The question is at which biaxial strain in the (001) plane the in-plane stress of AlCu (C2/m) reaches 5.738 GPa, within 0.600 GPa. Calculations with LDA in GPAW answer it. The available settings are limited to -2.4, -1.2, +1.2 and +2.4 %.

A first calculation at +1.2 % yields 3.203 GPa.

The last value was too low. It is known that more stretching needs more tensile stress. We therefore try +2.4 %. With this setting the result is 6.007 GPa.

That meets the target of 5.738 GPa. No further runs are needed.